## Target volume per atom for LaAlO3 (R-3c): search over pressure

We search for the pressure that brings the volume per atom of LaAlO3 (R-3c) to 10.562 Å³, allowing 0.010 Å³, using PBEsol in VASP 6.6.1. The available runs cover 0, 1.5, 3 and 4.5 GPa and no other settings.

At 3 GPa, the first result is 10.632 Å³.

The current result is too high, and pressure lowers the volume per atom. The search accordingly continues with 4.5 GPa and obtains 10.557 Å³.

That meets the target of 10.562 Å³ within the tolerance. The search ends after two runs.